Here I look among 16 films with (100) faces for one with an ionisation energy of 5.77 eV within 0.10 eV, calculating each candidate in turn with PBE in Quantum ESPRESSO.

The table below shows the mean nearest-neighbour distance for every candidate, taken from earlier calculations.

```
candidate         crystal structure                    film  mean nearest-neighbour distance (Å)
Mg2SiSnN4(100)                  I-4                   4.7 Å                                1.905
Mg3Zn2O5(100)                  C2/m                   4.4 Å                                1.896
Cd3Se2S(100)                  I-4m2                   6.5 Å                                2.578
SnSiO4(100)                  Pmn2_1                   4.5 Å                                1.743
SnPb4SeS4(100)                 I4mm                   4.3 Å                                2.742
Ga2In3P5(100)                 I-4m2                   4.1 Å                                2.415
GeSnO4(100)                  Pmn2_1                   4.6 Å                                1.823
TiSiO4(100)                  Pmn2_1                   5.7 Å                                1.706
Ga2O3(100)                     C2/m                  12.1 Å                                1.887
AlGaO3(100)                    C2/m                  20.9 Å                                1.847
SiO2(100)                  P4_12_12                   5.1 Å                                1.637
AlGa2As2P(100)                 Imm2                   8.0 Å                                2.397
CdHgS2(100)                  Pmn2_1                   8.5 Å                                2.511
HfSnO4(100)                 P-42_1m                   4.8 Å                                1.990
Sr2ZnCdP2F2(100)                  –  8 Å, Cd at the surface                                2.430
Pb3SeS2(100)                   C2/m                   6.4 Å                                2.740
```

Earlier results for films with (100) faces show that those with a larger mean nearest-neighbour distance mostly have a lower ionisation energy. I use this to choose the next candidate.

I start with SnSiO4(100), whose ionisation energy comes out as 6.89 eV. To bring the value down I need a larger mean nearest-neighbour distance, so I calculate HfSnO4(100) (1.990 Å) and find 7.77 eV. This is against the rule of thumb: HfSnO4(100) lies further from the target. Other factors besides the mean nearest-neighbour distance matter, so I keep searching. To bring the value down I need a larger mean nearest-neighbour distance, so I calculate CdHgS2(100) (2.511 Å) and find 5.91 eV. A linear estimate from the last two results gives a mean nearest-neighbour distance of about 2.550 Å. The closest remaining candidate is Cd3Se2S(100) (2.578 Å), which yields 5.70 eV. With this I have found the crystal for the target of 5.77 eV after four runs.